Selecting from films that contain cadmium by ionisation energy

Calculations with LDA in GPAW 26.7.0 are used to find which of 9 films that contain cadmium has an ionisation energy of 6.397 eV. Candidates are taken one by one, and a deviation of up to 0.060 eV is accepted. The structures come from an earlier relaxation with r2SCAN. For each candidate, the band gap is already known from previous calculations. The table lists these values.

```
candidate          crystal structure    film  band gap (eV)
CdSb(001)                       Pbca   8.5 Å            0.7
CdPbSeS(10-10)                P6_3mc  10.7 Å            1.3
Cd2TeSe(100)                  P4/nmm   8.3 Å            0.9
MgZn2CdS4(010)                    Cm   5.9 Å            2.4
Cd2HgTe2Se(11-20)               P3m1   9.0 Å            1.0
CdZnS2(11-20)                   P3m1   7.9 Å            2.0
CdHg4S5(100)                    Imm2   6.2 Å            0.9
ZnCdTe2(11-20)                  P3m1   4.4 Å            2.3
BaCdAsF(100)                  P4/nmm   8.8 Å            0.8
```

For films that contain cadmium, earlier results show that the ionisation energy is mostly higher where the band gap is larger. This helps in choosing which candidate to try.

For a start, ZnCdTe2(11-20) is taken. Its ionisation energy is 5.838 eV. Since the value is too low, MgZn2CdS4(010) is chosen next for its larger band gap, 2.4 eV. It gives 6.415 eV. The result meets the target value 6.397 eV. This crystal is the one sought, found after two runs.